### Al3Ga3As5N (Pm): strain along [001] under uniaxial stress needed for a given transverse strain

At which strain along [001] under uniaxial stress does Al3Ga3As5N (Pm) have a transverse strain of 0.7 %? Tolerance 0.1 %. Runs use GFN1-xTB in tblite. We can compute at -2.4, -1.2, +1.2 and +2.4 % and at no other settings.

First calculation at +2.4 % gives −0.8 %. Value too low at this point. A crystal that is stretched in one direction usually shrinks across it, so we try −1.2 % next. The run gives 0.4 %. A line through the last two points hits the target near −2.1 %. Closest option is −2.4 %. Got 0.8 %. That is within the tolerance. We stop here.